The question is which biaxial strain in the (001) plane brings the density of MnAl6 (Cmcm) to 3.306 g/cm³, within 0.006 g/cm³. Calculations with PBE in VASP 6.6.1 answer it. Runs are possible only at 0, +0.75, +1.5 and +2.25 %.

First setting: 0 %. Result: 3.353 g/cm³. So far the result is too high. Since stretching a crystal usually lowers its density, the next setting is +1.5 %. It gave 3.288 g/cm³. The linear estimate from the last two runs is about +1.08 %. The closest setting on offer is +0.75 %. The result is 3.320 g/cm³. No setting meets the target. The neighbouring settings +0.75 % and +1.5 % bracket 3.306 g/cm³. Neither result is within the tolerance. The closer one is +0.75 %, at 3.320 g/cm³. A straight line between the two reaches 3.306 g/cm³ at about +1.08 %.